The aim is to find the pressure at which WMoO6 (P4/mmm) has a volume per atom of 13.50 Å³ (tolerance 0.03 Å³). Calculations were run with PET-OMat-S in UPET 0.3.1. The available settings are limited to 0, 2.5, 5 and 10 GPa.

At 0 GPa, the starting point, the result is 14.13 Å³. It is known that pressure lowers the volume per atom. As the value at this point was too high, 2.5 GPa was chosen next and returned 13.96 Å³.

From a linear estimate the target should lie at roughly 9.3 GPa. The run is made at 10 GPa, the closest available setting, and returns 13.52 Å³. The value is accepted, being within the tolerance, and the search ends.